YSc2In2N5 (Imm2): finding the right biaxial strain in the (001) plane for a target in-plane stress

Take YSc2In2N5 (Imm2). Which biaxial strain in the (001) plane gives it an in-plane stress of −4.6 GPa, to within 0.8 GPa? We'll find out by running r2SCAN in VASP. The choices are -2, -1, +1 and +2 %. Those are the only settings we can run.

Start with −2 %. It comes out at −8.6 GPa. So far the value is too low. We know that more stretching needs more tensile stress. So the next setting is +1 %. It gives 4.0 GPa. Draw a straight line through the last two runs. It hits the target at about −1.0 %. The nearest setting we can use is −1 %. There we get −4.2 GPa. That is close enough to −4.6 GPa. The search is done after three runs.